For AlN (wurtzite), the question was at which biaxial strain in the (0001) plane its density would equal 3.30 g/cm³, within 0.01 g/cm³. It was answered with PET-OMat-S calculations run in UPET. No runs were possible at settings other than -2, -1, 0, +1 and +2 %.

At +2 %, the first result was 3.11 g/cm³.

The value so far was too low. Since stretching a crystal usually lowers its density, the next run used +1 %, which gave 3.15 g/cm³.

From the last two runs, a linear estimate placed the target near −2.7 %. The closest setting that could be used was −2 %, where the value was 3.30 g/cm³.

This met the target within the tolerance. In all, three runs were made.

All runs described above are listed below in the order in which they were carried out.

| strain (%) | density (g/cm³) |
|---|---|
| 2 | 3.11 |
| 1 | 3.15 |
| −2 | 3.30 |